The task is to find which of 12 crystals that contain arsenic has a minimum direct gap of 4.80 eV, within 0.20 eV. The minimum direct gap is calculated one candidate at a time with vdW-DF-cx in SIESTA 5.4.2. The structures were not relaxed with the same method. That step had been done with PBEsol beforehand.

The mean atomic mass of every candidate was known beforehand. Here it is:

| candidate | structure | mean atomic mass (u) |
|---|---|---|
| BAsO4 | I-4 | 25.0 |
| Ga3AsP2 | Cmc2_1 | 57.7 |
| NaAs | P2_12_12_1 | 49.0 |
| GaAlAs2 | I-42d | 61.6 |
| RhAsTe | P2_13 | 101.8 |
| NaZnAs | P4/nmm | 54.4 |
| Al2Ga2As3P | Pm | 56.1 |
| CaAsCN | R3m | 35.3 |
| RbKAs2F12 | P-1 | 31.4 |
| Al2AsP | R3m | 40.0 |
| Al2Ga2SbAs3 | Pm | 67.5 |
| Al2AsP | Pmn2_1 | 40.0 |

The choice is guided by earlier results for crystals that contain arsenic: in those, a higher mean atomic mass mostly came with a smaller minimum direct gap.

The first candidate is Al2Ga2As3P, and its minimum direct gap comes out at 1.46 eV. The result is below the target. I therefore moved to a crystal with a lower mean atomic mass, namely BAsO4 (25.0 u), which gives 4.81 eV. That is close enough to 4.80 eV, so the search stops with this crystal.